For Zn3HgTe4 (Amm2), I want the share of Te replaced by Sb that puts the lattice parameter b at 8.771 Å, within 0.004 Å. The runs use PBEsol in VASP. Only the settings 0, 6.25, 12.5 and 25 % can be calculated here.

The first run, at 6.25 %, gives 8.743 Å. The value is too low. With only one run the direction is unknown, so I try 0 % next, which gives 8.742 Å. The last step went the wrong way, so I go to 25 % instead, which gives 8.825 Å. The runs at 6.25 % and 25 % lie on either side of the target, so I go to 12.5 % between them and obtain 8.770 Å. That is close enough to the target of 8.771 Å, and the search ends here. By interpolation between the runs, the value would be exactly 8.771 Å at about 12.73 %.